CdPbS2 (P3m1): volume per atom against pressure

We look for the pressure at which CdPbS2 (P3m1) has a volume per atom of 28.56 Å³. A deviation of up to 0.06 Å³ is accepted. Each run is a PET-MAD-S 1.6 calculation with UPET 0.3.1. The list of possible settings is fixed: 0, 0.5, 1 and 2 GPa. Runs at other settings are not possible.

At 0 GPa, the first calculation gives 29.87 Å³. So far the result is too high. From physics, pressure lowers the volume per atom. The next setting is chosen on the side this points to. 1 GPa gives 29.19 Å³.

Drawing a straight line through the last two results gives about 1.93 GPa. The next run is at 2 GPa, the nearest option. The result is 28.58 Å³. That is within the tolerance of the target. The search ends here.